We look for the pressure that brings the lattice parameter c of NiAs (NiAs type) to 4.89 Å (tolerance 0.01 Å), calculating with LDA in SIESTA. Runs are only possible at the settings 0, 2, 4 and 8 GPa.

The search begins at 0 GPa, with a result of 4.93 Å. The value so far is too high. Since pressure usually shortens the lattice parameters, the next setting is 4 GPa, which gives 4.89 Å. That is close enough to the target of 4.89 Å, and no further runs are needed.